Searching crystals that contain barium for a given shear modulus

The candidates are 9 crystals that contain barium. The goal is a shear modulus of 15 GPa, within 3 GPa. Each candidate is calculated separately with MACE-MPA-0 in MACE.

Each candidate has a formation energy from earlier calculations. These values are collected in the following table.

\begin{tabular}{lrr}
\hline
candidate & structure & formation energy (eV/atom) \\
\hline
BaTaO3 & cubic perovskite & -2.9957 \\
Ba4CaSn5O15 & P4/mmm & -2.3092 \\
Ba2CaAs2 & Cmc2\_1 & -1.1294 \\
BaGaBO4 & Pnma & -2.5548 \\
Ba2TaNbO6 & P4/mmm & -2.9626 \\
Ba2Zr3PbO9 & P4/mmm & -3.0998 \\
BaAu4As2 & R-3m & -0.3004 \\
Ba3ZrNb2O9 & P4/mmm & -3.0578 \\
Ba2LaRuO6 & R-3 & -2.5212 \\
\hline
\end{tabular}

Earlier results for crystals that contain barium show that those with a higher formation energy mostly have a lower shear modulus. This guides the choice of candidates.

The first candidate is BaAu4As2. Its shear modulus comes out as 10 GPa. The value is too low. Ba2CaAs2 is calculated next, because its formation energy of −1.1294 eV/atom is lower. The result is 14 GPa. This crystal is the one that was looked for. The search ends here.